A target maximum zone-centre phonon frequency without LO shift among crystals with the wurtzite structure

Which of 10 crystals with the wurtzite structure reaches a maximum zone-centre phonon frequency without LO shift of 319.06 cm⁻¹, within 10.00 cm⁻¹, is settled by calculation. With PBE+D3 in CP2K 2026.2, the candidates are treated one at a time. The table below lists the volume per atom of each candidate, as known from earlier calculations.

```
candidate  volume per atom (Å³)
InAs                     29.154
LiBr                     24.228
CdTe                     35.347
CdS                      25.620
InN                      16.028
InSb                     35.881
LiF                      10.021
LiCl                     20.088
AlAs                     23.194
GaSb                     29.646
```

Within crystals with the wurtzite structure, earlier results show a larger volume per atom mostly paired with a lower maximum zone-centre phonon frequency without LO shift, and this is what guides the choice here.

We begin with AlAs and obtain 358.05 cm⁻¹. This is too high, so the next candidate should have a larger volume per atom: CdS, with a volume per atom of 25.620 Å³. It gives 291.39 cm⁻¹. Joining the last two results by a straight line, we expect the target at a volume per atom of about 24.613 Å³. Among those left, LiBr (24.228 Å³) is nearest and gives 357.56 cm⁻¹. After three runs, the search stops here with nothing found. Read together with the rule that guided the choice of candidates, the results place the volume per atom of the wanted crystal between 24.228 Å³ and 25.620 Å³. No candidate that remains untried has a volume per atom in that interval, and the nearest value obtained was 291.39 cm⁻¹, for CdS.